At which thickness of a film with (110) faces does the minimum direct gap of AlAs (zinc blende) reach 1.486 eV, within 0.050 eV? This is answered with MS2 calculations in VASP. All structures used here come from an earlier relaxation with PBEsol. The calculations are limited to 6, 10, 14.1 and 18.1 Å, and no other settings are possible.

The first run, at 18.1 Å, gives 1.729 eV.

First run: extreme setting, value too high. Only the settings on one side remain, so 14.1 Å comes next. Result: 1.587 eV.

The direction was right but the step too small. A run at 10 Å gives 1.453 eV.

This is within the tolerance, so the search stops here.